Calculations with PET-OMat-S in UPET 0.3.1 locate the share of Sb replaced by As that brings the lattice parameter b of Bi2Sb4Te7Se2 (single layer) to 22.02 Å, within 0.03 Å. Values exist only at 0, 25, 50, 75 and 100 %, with no intermediate settings.

Initially, at 25 %, the value is 22.31 Å. This is too high, and the direction is not yet known, so a second run is made at 50 %, giving 22.12 Å. Going further in the same direction, the run at 100 % gives 21.69 Å. As 50 % and 100 % bracket the target, the intermediate setting 75 % is chosen, with 22.04 Å. The result matches the target of 22.02 Å within the tolerance, so the search ends after four runs.